## Finding the biaxial strain in the (11-20) plane that gives Ti4HgPbC2 (P-6m2) the wanted in-plane stress

We're searching for the biaxial strain in the (11-20) plane that gives Ti4HgPbC2 (P-6m2) an in-plane stress of 3.046 GPa, plus or minus 0.300 GPa, by running PBEsol in the unnamed code at several settings. We can only run the calculation at a fixed set of settings, namely -1, -0.5, +0.5 and +1 %.

The first run, at -0.5 %, gives -1.511 GPa. The value so far is too low. We know that more stretching needs more tensile stress, so the next setting should lie on the side that corrects this. That points to +1 %, which gives 2.855 GPa. Since this is within the tolerance of the target value, there is no need for another run.